## A target maximum gap near the Fermi level among point defects in crystals that contain germanium

We want a crystal with a maximum gap near the Fermi level of 2.442 eV, to within 0.100 eV, from a list of 13 point defects in crystals that contain germanium. The calculations, with PBE in Quantum ESPRESSO, go one candidate at a time. The starting point is the change in volume per atom of each candidate, which earlier calculations have already supplied:

```
candidate  crystal structure                      defect  change in volume (%)
SrGePbO4          P2_12_12_1   N-doped, cell of 28 atoms                  0.27
Si3GeO8                 P2/m                     8.33% B                  0.91
Si2GeN4                I-42d   C-doped, cell of 28 atoms                  1.15
Hf3GeO8                P-43m                    16.7% Zr                  0.24
Ge3N4                 P6_3/m  Bi-doped, cell of 28 atoms                  4.24
HfGeSn2N4                 Cm  In-doped, cell of 32 atoms                  2.12
Si3Ge3N8                  Pm   O-doped, cell of 28 atoms                  1.88
HfGeO4                  Cmmm  Al-doped, cell of 24 atoms                 -0.03
Zr2TiGeO8               Pmmm                    16.7% La                  3.14
GeSiC2                   R3m  Ga-doped, cell of 28 atoms                  0.96
SiGe3O8                 P2/m                    16.7% Al                 -0.42
Mg2SiGeN4                 Pc  Bi-doped, cell of 32 atoms                  5.46
SiGe2PbO8                 C2                     6.25% N                  0.56
```

In earlier results for point defects in crystals that contain germanium, the change in volume per atom and the maximum gap near the Fermi level have mostly moved in opposite directions, so that a larger change in volume per atom meant a smaller maximum gap near the Fermi level. The search follows this trend.

1. The calculation for Al-doped HfGeO4, the first candidate, gives 1.980 eV.
2. The result is below the target. Turning to a crystal with a smaller change in volume per atom, we pick SiGe3O8 with 16.7% Al (-0.42 %) and get 2.412 eV.

This result is within the tolerance, and so this crystal is the answer to the search.